We search for the biaxial strain in the (100) plane that brings the Fermi velocity of ZrTiN2 (P4/mmm) to 7.37 ×10⁵ m/s within 0.02 ×10⁵ m/s, using PBEsol in the unnamed code. Runs are available at 0, +0.75, +1.5 and +2.25 % and at no other setting.

The search begins at +1.5 %, which gives 7.27 ×10⁵ m/s.

The first value falls below the target, and a single run leaves the direction open. A run at +0.75 % gives 7.38 ×10⁵ m/s.

The result lies within the tolerance, which ends the search after two runs.